Band gap across crystals of three elements and the search for a target value

The task is to pick out, from 12 crystals of three elements, a crystal whose band gap is 2.39 eV within 0.10 eV. Each candidate is calculated in turn with PBEsol, using CP2K 2026.2. Before these calculations, the structures had been relaxed with PBE. The table below gives the known mean atomic mass of each candidate.

| candidate | structure | mean atomic mass (u) |
|---|---|---|
| Lu3TaO7 | Cmmm | 74.35 |
| SnSiO4 | P-6m2 | 35.13 |
| Al7Pt4Ir | P2/m | 96.78 |
| TiNb2N3 | P-3m1 | 45.95 |
| GeSn3O8 | Immm | 46.40 |
| TaNb3Sb4 | Pmm2 | 118.34 |
| Ge2N2O | Cmc2_1 | 37.85 |
| SiGeO4 | Cm | 27.45 |
| ZrHf5N6 | P-3m1 | 88.98 |
| HfPbO3 | Amm2 | 86.74 |
| InAlN2 | Cm | 42.45 |
| HfNbO4 | R-3m | 55.90 |

Earlier results for crystals of three elements show that those with a higher mean atomic mass mostly have a smaller band gap, so I used that to guide the choice.

1. The first candidate was InAlN2, with a band gap of 1.10 eV.
2. Too low, so the search moved to a lower mean atomic mass. The next candidate, SiGeO4 with 27.45 u, gave 4.00 eV.
3. A straight line through the last two results puts the target at a mean atomic mass of about 35.78 u. Of the candidates left, SnSiO4 comes nearest, at 35.13 u, and it gave 2.64 eV.
4. The linear estimate from the last two results is a mean atomic mass of about 36.54 u. The remaining candidate nearest to that is Ge2N2O, at 37.85 u, and it gave 2.44 eV.

That matches the target of 2.39 eV within the tolerance, so this is the crystal I was looking for. It took four runs to find it.